Calculations with SevenNet-0 in SevenNet 0.13.0 were run to find the strain along [1-100] under uniaxial stress that brings the uniaxial stress of SnSeS (R3m) to 0.6 GPa, within 0.1 GPa. At present, runs can be set up at -1.6, -0.8, +0.8 and +1.6 % only.

A first run at −1.6 % results in −0.6 GPa.

It is known that more stretching needs more tensile stress. As the current value is too low, the next setting is +0.8 %, and it gives 0.3 GPa.

From a linear estimate through the last two runs, the target lies at about +1.60 %. The closest setting, +1.6 %, gives 0.6 GPa.

That is close enough to 0.6 GPa, so the search stops after three runs.

Below, the runs appear in the sequence in which they were carried out.

```
strain (%)	uniaxial stress (GPa)
-1.6	-0.6
0.8	0.3
1.6	0.6
```